A screen of crystals that contain tantalum for a desired elastic constant C11

The aim is to identify, among 11 crystals that contain tantalum, one with an elastic constant C11 of 531 GPa within 20 GPa, and to this end the candidates are calculated one at a time with PET-OMat-S in UPET.

As a starting point, the table below collects the volume per atom of each candidate, as obtained in earlier calculations.

| candidate | volume per atom (Å³) |
|---|---|
| TiTaCo6 (P4/mmm) | 11.72 |
| Ta3GeS4O (P-6m2) | 19.18 |
| Hf2TaSiC2 (P3m1) | 14.01 |
| NaLiTa3MnO8 (R3m) | 12.52 |
| TaVFe2 (P4/mmm) | 12.92 |
| TaAlN2 (P-6) | 10.76 |
| Ta2VC3 (P-3m1) | 10.53 |
| Zr2TiTaN4 (P4/mmm) | 11.21 |
| TaAl2Rh (P4/mmm) | 15.39 |
| TaCrC2 (P-6) | 10.58 |
| ScTaInC (P-6m2) | 16.92 |

Earlier results for crystals that contain tantalum show that those with a larger volume per atom mostly have a lower elastic constant C11, and this trend guides the choice of candidates.

The first candidate is ScTaInC, and its elastic constant C11 is calculated to be 233 GPa. This falls short of the target, and the search therefore turns to a crystal with a smaller volume per atom, namely TiTaCo6 (11.72 Å³). Its result is 287 GPa. Because the value is below the target, Ta2VC3 is tried next, since its volume per atom of 10.53 Å³ is smaller. It returns 537 GPa. This crystal is therefore the one that was sought, and the search ends here.